Picking a crystal from crystals of space group P3m1 that contain germanium by its maximum zone-centre phonon frequency without LO shift

Which of 13 crystals of space group P3m1 that contain germanium has a maximum zone-centre phonon frequency without LO shift of 424.76 cm⁻¹, within 30.00 cm⁻¹? To find out, the maximum zone-centre phonon frequency without LO shift is calculated with GFN1-xTB in tblite, one candidate at a time.

What earlier calculations tell us about the bulk modulus of the candidates is summarised in this table.

```
candidate,bulk modulus (GPa)
TiGe3C4,157.69
Ge11Pb,64.21
Si2GeSn3,67.50
Si5Ge4Sn3,63.85
Si4Ge3Sn5,60.94
Ge7Pb,61.53
SiGe4Sn,67.28
Si4GeC5,196.69
Si6Ge9Sn,72.64
Si7Ge5,77.63
Ge3Sn4Pb,60.62
Ge4PbC3,101.63
Si7GeSnC7,172.54
```

In earlier calculations on crystals of space group P3m1 that contain germanium, a higher bulk modulus has mostly been accompanied by a higher maximum zone-centre phonon frequency without LO shift, which gives the search a sensible direction.

First in line is Si2GeSn3, with a calculated maximum zone-centre phonon frequency without LO shift of 392.94 cm⁻¹. The result falls short, which calls for a crystal with a higher bulk modulus. The choice falls on Si6Ge9Sn, at 72.64 GPa, and the calculation gives 443.13 cm⁻¹. With that, the target of 424.76 cm⁻¹ is met within the tolerance, and the search has found its crystal after two runs.